### Finding the biaxial strain in the (001) plane that gives AlCuBrN (I2_12_12_1) a target minimum direct gap

At what biaxial strain in the (001) plane does the minimum direct gap of AlCuBrN (I2_12_12_1) reach 0.990 eV, within 0.004 eV? We answer this with PBE calculations in CP2K. Relaxation of the structures had been done with PBEsol ahead of these runs. Only -1.6, -0.8, 0, +0.8 and +1.6 % can be used as settings for the runs.

The run at 0 % comes out at 1.017 eV.

That is too high, and one run does not show which way to go, so we tried +1.6 % next, which gives 0.988 eV. This is close enough to 0.990 eV, and the search ends after two runs.